At which biaxial strain in the (110) plane does the mean nearest-neighbour distance of ZnO (zinc blende) reach 1.9506 Å, within 0.0010 Å? To answer this I ran calculations with PBEsol in VASP 6.6.1. Runs are possible only at the following settings: -4.5, -3, -1.5 and 0 %.

A first run at 0 % gave a value of 1.9739 Å. It is known that stretching a crystal usually moves its atoms apart. As the value was too high, the next run used -1.5 %, and the result was 1.9648 Å. On a straight line through the two latest runs, the target falls at about -3.8 %. The run at -4.5 %, the closest available, gave 1.9505 Å. With this result the target is met within the tolerance, after three runs.